Find the share of Pb replaced by Hg for which the density of states near the Fermi level of SnPb3 (C2/m) equals 0.52 states/eV per atom, within 0.01 states/eV per atom. The calculations use PW91 and run in VASP. The structures used here come from an earlier relaxation with PBEsol. Calculations are available only at 0, 33.3, 66.7 and 100 %.

Start with 100 %. The calculation returns 0.40 states/eV per atom.

The first run used a setting at one end of the range, and its value is too low. Only settings on one side remain. The next run uses 33.3 %. It gives 0.48 states/eV per atom.

We moved in the right direction but fell short. We go on to 0 %. The result is 0.52 states/eV per atom.

This is within the tolerance, so the search ends.